The exercise asked which of 13 crystals of three elements had a mean nearest-neighbour distance of 2.8784 Å, within 0.0400 Å. The mean nearest-neighbour distance was calculated with MACE-MPA-0 in MACE 0.3.16, one candidate at a time.

For every candidate, the mean atomic mass had been known beforehand. The table below gave it.

| candidate | mean atomic mass (u) |
|---|---|
| Cs5Sr2As3 (I4/mmm) | 106.46 |
| Ta5Nb5Si6 (I-4) | 96.11 |
| NbCrC (P4/nmm) | 52.30 |
| Mg3Hg5O8 (Pm) | 75.24 |
| HfGaNi (P-62m) | 102.30 |
| NbW3C4 (Imm2) | 86.56 |
| Co4CuSi7 (P-43m) | 41.32 |
| Co2Cu2N (P4/mmm) | 51.79 |
| YAlP2 (P3m1) | 44.46 |
| HfSiO4 (Pmmm) | 45.10 |
| CdPb2S3 (P-3m1) | 103.83 |
| LiCu3O8 (Amm2) | 27.13 |
| Ti2Ta4N3 (C2/m) | 95.73 |

Among crystals of three elements, earlier results showed that the mean nearest-neighbour distance was mostly larger where the mean atomic mass was higher. The search followed this trend.

A first run was made for NbCrC, giving 2.0282 Å. The last value fell short of the target, so CdPb2S3, with its higher mean atomic mass of 103.83 u, was calculated next, giving 2.8844 Å. The value was close enough to 2.8784 Å, and the search stopped with this crystal.